You wanted to know which of the 10 crystals that contain arsenic has a maximum atomic spin moment of 0.708 μB, within 0.100 μB. Since the maximum atomic spin moment has to be calculated for one candidate at a time, I ran them one after another with r2SCAN in GPAW. The table below lists the density of states near the Fermi level of each candidate, taken from earlier calculations.

```
candidate,DOS within 0.2 eV of the Fermi level (states/eV per atom)
SrCo2As2 (I4/mmm),0.5
BaCo2As2 (I4/mmm),0.5
Mn4AsC2Cl (P-6m2),0.3
MnPtAs (P4_2/mmc),0.4
MnFeAs (P-62m),0.4
SrMnCuAs2 (I-4m2),0.2
CaCo2As2 (I4/mmm),0.4
CrWAsO (P4/nmm),0.3
Fe4AsC2Cl (P-6m2),0.5
SrMnAuAs2 (I-4m2),0.3
```

Among crystals that contain arsenic, a higher density of states near the Fermi level has mostly gone with a smaller maximum atomic spin moment in earlier results, which helped decide which candidate to try.

My first choice was MnPtAs, and its maximum atomic spin moment turned out to be 4.138 μB. That is too high, so next I took a crystal with a higher density of states near the Fermi level: SrCo2As2, whose density of states near the Fermi level is 0.5 states/eV per atom. It gave 0.743 μB. This is therefore the crystal the search was meant to find, reached after two runs.